# Finding the pressure that gives Mg2AsBr (R3m) a target density

The question here is at which pressure the density of Mg2AsBr (R3m) reaches 2.93 g/cm³, within 0.05 g/cm³. We answer it with PBE calculations in GPAW 26.7.0. Only the following settings are available for runs: 0, 2, 4, 6 and 8 GPa.

Running at 0 GPa first, we obtain 2.83 g/cm³. The result so far is too low. Since pressure raises the density, the next run moves to 4 GPa, which gives 3.24 g/cm³. We now know the target falls between 0 GPa and 4 GPa. At 2 GPa, between the two, we get 3.06 g/cm³. Between 0 GPa and 2 GPa, two adjacent settings, the result crosses 2.93 g/cm³, but neither lands within the tolerance. The nearest result is 2.83 g/cm³, from 0 GPa. Interpolating linearly between them gives an estimate of about 0.9 GPa.